AuCl3 (P2_1/c): setting the volume per atom by varying the biaxial strain in the (001) plane

The question is at which biaxial strain in the (001) plane the volume per atom of AuCl3 (P2_1/c) reaches 25.918 Å³, within 0.030 Å³. This is answered by calculations with PET-MAD-S 1.6+D3(BJ) in UPET 0.3.1. Only a fixed set of settings can be used for the runs, namely 0, +0.75, +1.5 and +2.25 %.

Starting at 0 %, the result is 25.555 Å³.

The value so far is too low. Since stretching a crystal usually gives it more volume, the next run uses +1.5 %, which gives 25.913 Å³. This falls within the tolerance, so the search is complete after two runs.